## A wanted volume per atom for GaInH6N2F6 (Cm), reached by changing the biaxial strain in the (001) plane

At which biaxial strain in the (001) plane does the volume per atom of GaInH6N2F6 (Cm) come to 10.14 Å³? The tolerance is 0.02 Å³. Runs are done with PBEsol in VASP 6.6.1. The available settings are -2, -1, 0, +1 and +2 %. No others can be run.

Starting point: 0 %. Result: 9.91 Å³.

The result is too low. From physics, stretching a crystal usually gives it more volume. That points to +2 % as the next setting. +2 % gives 10.14 Å³. The target was 10.14 Å³. This result is within the tolerance. No further runs are needed.